A search over the biaxial strain in the (100) plane for a chosen density of Sc2Ge2O7 (C2/m)

This search aims to find the biaxial strain in the (100) plane at which Sc2Ge2O7 (C2/m) attains a density of 4.14 g/cm³, to within 0.01 g/cm³, using r2SCAN calculations in the unnamed plane-wave code. Runs were possible at -3, -1.5, 0, +1.5 and +3 % and at no other settings, which limits the question to these points.

The first run, at 0 %, gives 4.20 g/cm³. The value so far was too high. Because stretching a crystal usually lowers its density, the next run used +3 %, which gave 4.09 g/cm³.

A straight line through the last two runs reaches the target at about +1.6 %. The nearest available setting is +1.5 %, which gives 4.14 g/cm³. That is close enough to the target of 4.14 g/cm³, and the search is complete after three runs.